Using PBEsol in GPAW 26.7.0, the minimum direct gap of 14 crystals of four elements is calculated one at a time until one comes to 1.9 eV, within 0.2 eV.

We already have the mean nearest-neighbour distance of each candidate from earlier calculations. I have listed them here:

```
candidate,mean nearest-neighbour distance (Å)
BeCdTeSe (P3m1),2.4566
ZrHf2TiO8 (P-42m),1.9903
NaIn2AgS4 (C2/m),2.6504
MgCdHgS3 (P3m1),2.4893
Ba3Zr2TiO9 (P4/mmm),2.1996
Ba2HfTiO6 (P4mm),2.1384
ZnCd3Te2Se2 (Pm),2.5859
Sr2NbInO6 (Fm-3m),2.1604
RbKAl2F8 (Cmmm),1.9857
Mg2SiGeO6 (R3),1.8589
LiLu4AlSe8 (F-43m),2.5429
Si2GeSnO8 (P-4m2),1.6534
BaSrTi2O6 (Fm-3m),2.1345
Sr2ZrHfO6 (I4/m),2.1796
```

The choice was guided by earlier results for crystals of four elements, where those with a larger mean nearest-neighbour distance mostly had a smaller minimum direct gap.

First came RbKAl2F8. Its minimum direct gap came out at 7.1 eV.

Too high, so the search moved to a larger mean nearest-neighbour distance. The next candidate, ZnCd3Te2Se2 with 2.5859 Å, gave 0.4 eV.

The linear estimate from the last two results is a mean nearest-neighbour distance of about 2.4515 Å. The remaining candidate nearest to that is BeCdTeSe, at 2.4566 Å, and it gave 0.5 eV.

The result lies below the target. The next candidate was Ba3Zr2TiO9, with a smaller mean nearest-neighbour distance of 2.1996 Å, and it gave 2.0 eV.

Since that is close enough to 1.9 eV, this crystal is the one the search was meant to find, and the search ends after four runs.